# A wanted density of states near the Fermi level among crystals of three elements

Among 9 crystals of three elements, which one comes to a density of states near the Fermi level of 0.19 states/eV per atom, within 0.01 states/eV per atom? To find out, PBEsol+D3(BJ) calculations are run in VASP 6.6.1, one crystal at a time. Earlier calculations give the following values of volume per atom for the candidates.

| candidate | structure | volume per atom (Å³) |
|---|---|---|
| SiGe2Sn3 | P3m1 | 27.5 |
| SiSnPb8 | Cm | 36.6 |
| ZnGeN2 | P-6m2 | 12.3 |
| Ga3BiP2 | P3m1 | 22.8 |
| LuInN2 | P4/mmm | 12.7 |
| Li2AuSn | F-43m | 15.9 |
| ZnSiN2 | P-6m2 | 11.2 |
| LaInN2 | P4/mmm | 15.3 |
| AlAgSe2 | R3m | 23.9 |

The choice is guided by a trend seen earlier for crystals of three elements. Those with a larger volume per atom mostly show a lower density of states near the Fermi level.

1. For Li2AuSn, the first candidate, the result is 0.24 states/eV per atom.
2. The result is too high. We move to a crystal with a larger volume per atom, Ga3BiP2 (22.8 Å³), which gives 0.19 states/eV per atom.

This crystal is the one that was looked for, so the search stops here.